# The band gap as a criterion for choosing among crystals of 5 elements

This section searches 12 crystals of 5 elements for a band gap of 1.5 eV, with a tolerance of 0.2 eV. The calculations use LAK in VASP 6.6.1 and proceed candidate by candidate. A separate relaxation with PBEsol supplied the crystal structures.

The mean atomic mass of every candidate is already known. The table lists it.

| candidate | structure | mean atomic mass (u) |
|---|---|---|
| Mg3CdTe2SeS | Pmm2 | 68.94 |
| SrHfTiPbO6 | F-43m | 61.72 |
| Ga2In2BiSbP2 | P3m1 | 95.22 |
| BaCaHfSnO6 | F-43m | 57.06 |
| CoNiPd2Si2Sn2 | Pm | 78.01 |
| Al6Co2Pt2RhRu | I4mm | 72.82 |
| BaSrHfSnO6 | F-43m | 61.81 |
| CaHfTiSnO6 | F-43m | 48.11 |
| NaLiTaNbO6 | R3 | 39.98 |
| BaSrZrTiO6 | Pmm2 | 46.00 |
| SrHfTiPbO6 | I-4 | 61.72 |
| NiPd2PtSi2Ge2 | Pm | 83.51 |

Among crystals of 5 elements, a higher mean atomic mass has in earlier results mostly gone together with a smaller band gap. The search draws on this tendency.

1. The search starts with SrHfTiPbO6 (I-4). The result is 3.2 eV.
2. Since the value is too high, the next candidate should have a higher mean atomic mass. For CoNiPd2Si2Sn2 (78.01 u), the result is 0.0 eV.
3. A straight line through the last two results puts the target at a mean atomic mass of about 70.37 u. Among the remaining candidates, Mg3CdTe2SeS comes nearest with 68.94 u, and it gives 2.3 eV.
4. The last two results define a straight line. It reaches the target at a mean atomic mass of roughly 72.09 u, so Al6Co2Pt2RhRu, at 72.82 u, is next. Its value is 0.0 eV.

The rule that guided the search, together with the results obtained, points to a mean atomic mass between 68.94 u and 72.82 u. No candidate that remains untried has a mean atomic mass in this range. The search therefore ends here without a result. Of the crystals computed, Mg3CdTe2SeS came closest, with 2.3 eV.